The pressure at which In2SbAs (P3m1) has a density of 5.621 g/cm³ (tolerance 0.030 g/cm³) is determined from a series of r2SCAN calculations with VASP 6.6.1. Calculations are available only at 0, 1.5, 3 and 4.5 GPa.

The first run, at 1.5 GPa, gives 5.719 g/cm³. It is known that pressure raises the density. As the value so far is too high, the search continued with 0 GPa. The result was 5.557 g/cm³. The target 5.621 g/cm³ lies between the results for 0 GPa and 1.5 GPa, which are adjacent settings. Neither is within the tolerance. Of the two, 0 GPa is closer (5.557 g/cm³). A straight line between them gives about 0.6 GPa for the target.